Selecting one of the crystals that contain cadmium by its band gap

The search covers 11 crystals that contain cadmium. The goal is a band gap of 3.022 eV, within 0.090 eV. Each candidate is calculated in turn with SCAN in GPAW. The geometries come from an earlier relaxation with r2SCAN.

Known beforehand is the mean atomic mass of every candidate:

```
candidate  structure  mean atomic mass (u)
ZnCdSe2         P3m1                 83.93
CaMg2CdS4         Cm                 41.17
CdTe       rock salt                120.00
CdZnS2         P-4m2                 60.48
Zn3CdS4        P-4m2                 54.60
CdSe        wurtzite                 95.69
ZnCdO2          P3m1                 52.45
ZnCd2O3        P-6m2                 56.37
Cd4TeSe3       Pm-3m                101.77
ZnCd3S4        P-43m                 66.36
Zn3CdSe4       P-4m2                 78.05
```

Earlier results on crystals that contain cadmium give a trend. Where the mean atomic mass is higher, the band gap is mostly smaller. The choice of candidate follows it.

First comes CdTe, with a band gap of 0.000 eV. The result lies below the target. Next is CaMg2CdS4, with a lower mean atomic mass of 41.17 u. It gives 2.975 eV. Its value meets the target of 3.022 eV. This is the crystal that was looked for.